The question addressed here is which pressure brings the lattice parameter c of SiGe (P3m1) to 12.8976 Å, to within 0.0100 Å, and it is answered by a series of PET-OMat-S calculations with UPET. The setup permits computations at 0, 1, 2 and 4 GPa, and no further settings are included in the series.

A first calculation at 0 GPa gives a value of 13.0052 Å.

As the current result is too high and pressure usually shortens the lattice parameters, the search continues on the side this indicates, with 1 GPa. That run gives 12.9484 Å.

A linear estimate based on the two latest runs puts the target near 1.9 GPa. Running at 2 GPa, the nearest available setting, we obtain 12.8943 Å.

This lies within the tolerance around the target of 12.8976 Å, so the search ends here after three runs.